## Candidate crystals of space group P6/mmm for a prescribed Young's modulus

Out of 16 crystals of space group P6/mmm, one is sought whose Young's modulus equals 349.2 GPa within 10.0 GPa. The Young's modulus is computed candidate by candidate with PET-OMat-S in UPET. The volume per atom of every candidate is known from earlier calculations. The following table collects these values.

| candidate | volume per atom (Å³) |
|---|---|
| ZnCo | 14.5 |
| TaFe6Si6 | 12.0 |
| CaHfPd10 | 17.7 |
| CoSn | 17.1 |
| Ta | 18.7 |
| Mg2MoB6 | 9.3 |
| LaYAl4Rh6 | 17.4 |
| LaTiPb4 | 29.0 |
| Mg2WB6 | 9.3 |
| ScCo3P2 | 12.5 |
| TmCo3Ag2 | 16.1 |
| Li2Pt | 13.5 |
| Fe3Ge2Pb | 15.9 |
| TiB2 | 8.6 |
| SrNi5 | 14.4 |
| LaAg2 | 24.9 |

Among crystals of space group P6/mmm, a larger volume per atom mostly goes with a smaller value of the Young's modulus, according to earlier results. The search uses this relation. For the first candidate, ScCo3P2, the Young's modulus is 225.9 GPa. Since the result is too low, a candidate with a smaller volume per atom is chosen. TiB2 has a volume per atom of 8.6 Å³ and gives 556.4 GPa. Fitting a straight line through the last two results points to a volume per atom of about 11.0 Å³. TaFe6Si6 is the closest candidate left, at 12.0 Å³, and gives 229.9 GPa. Too low a value calls for a smaller volume per atom. The candidate Mg2MoB6, with 9.3 Å³, is calculated next and gives 339.6 GPa. This is the crystal that was looked for. No further candidate needs to be examined.